Using strain along [100] under uniaxial stress to adjust the volume per atom of Al2GaN3 (Cm)

Calculations with PET-MAD-S 1.6 in UPET 0.3.1 are used to answer one question: at which strain along [100] under uniaxial stress does Al2GaN3 (Cm) reach a volume per atom of 10.91 Å³, within 0.01 Å³? Runs can only be made at 0, +1, +2 and +3 %.

A first calculation at 0 % gives 10.74 Å³. Here the result is too low. Since stretching a crystal usually gives it more volume, we can tell where to look rather than guess. The next run uses +1 %, and it yields 10.80 Å³. The last two runs define a straight line. It meets the target at about +2.8 %, so we take the nearest setting, +3 %. The result is 10.91 Å³. We are now within the tolerance, and the search is complete.

The following table sums up the runs. They are listed in the same order as they were performed.

| strain (%) | volume per atom (Å³) |
|---|---|
| 0 | 10.74 |
| 1 | 10.80 |
| 3 | 10.91 |